Among 11 crystals of four elements, a crystal with a formation energy of -2.7760 eV/atom, to within 0.1000 eV/atom, was sought. Candidates were calculated one after another with SevenNet-l3i5, using SevenNet.

For each candidate, the mean nearest-neighbour distance obtained in earlier calculations is listed in the table that follows.

```json
[
  {"candidate": "SrRu2PbO6", "structure": "Pmn2_1", "mean nearest-neighbour distance (Å)": 2.12},
  {"candidate": "Ga3In5Sb5P3", "structure": "Pm", "mean nearest-neighbour distance (Å)": 2.60},
  {"candidate": "CaCoAgAs2", "structure": "I-4m2", "mean nearest-neighbour distance (Å)": 2.67},
  {"candidate": "LaLuTa2O8", "structure": "P2", "mean nearest-neighbour distance (Å)": 2.00},
  {"candidate": "AlInBSb3", "structure": "Cm", "mean nearest-neighbour distance (Å)": 2.46},
  {"candidate": "YBiSeO2", "structure": "Cmcm", "mean nearest-neighbour distance (Å)": 2.49},
  {"candidate": "Zr2HfGeO8", "structure": "P-4m2", "mean nearest-neighbour distance (Å)": 2.02},
  {"candidate": "HfTiCr2N2", "structure": "Pm", "mean nearest-neighbour distance (Å)": 2.02},
  {"candidate": "TiTaWC3", "structure": "Imm2", "mean nearest-neighbour distance (Å)": 2.19},
  {"candidate": "Hf2VMo2N5", "structure": "R3m", "mean nearest-neighbour distance (Å)": 2.14},
  {"candidate": "BaHf2PbO6", "structure": "P4/mmm", "mean nearest-neighbour distance (Å)": 2.26}
]
```

Earlier results for crystals of four elements showed that those with a larger mean nearest-neighbour distance mostly had a higher formation energy, and this guided the choice of candidates.

Starting with LaLuTa2O8, the calculation gave -3.2524 eV/atom.

To raise the result, a candidate with a larger mean nearest-neighbour distance was selected, namely SrRu2PbO6 (2.12 Å). It gave -1.3532 eV/atom.

As the value exceeded the target, the next candidate was Zr2HfGeO8, whose mean nearest-neighbour distance was smaller at 2.02 Å. The result was -2.7985 eV/atom.

The value agreed with the target of -2.7760 eV/atom, so this crystal was taken as the one sought.